**The biaxial strain in the (010) plane at which CdHg3O4 (Pm) reaches the wanted volume per atom**

Our aim was to tune the biaxial strain in the (010) plane until the volume per atom of CdHg3O4 (Pm) came within 0.03 Å³ of 15.34 Å³. All runs were done in the unnamed plane-wave code with HSE06+D3(BJ). Only the settings -2, -1, 0, +1 and +2 % were possible for the runs.

We started at 0 % and got 15.20 Å³.

So far the value is too low. We know that stretching a crystal usually gives it more volume, so the next step was +2 %, which gave 15.45 Å³.

A straight line through the last two runs reaches the target at about +1.1 %. The nearest setting we can use is +1 %, and it gives 15.33 Å³.

That lies within the tolerance of the target, so no more runs are needed.